Using VASP 6.6.1 with PBEsol, runs at several settings were made to find the biaxial strain in the (001) plane at which the static permittivity of TiPtSn (half-Heusler) is 24.94, within 0.03. Only the settings -3, -1.5, 0 and +1.5 % were available for the runs.

The first run, at 0 %, gives 25.29. As the value so far is too high and one run gives no direction, a second calculation at −1.5 % was carried out, with the result 24.94. This meets the target of 24.94 within the tolerance, which brought the search to an end.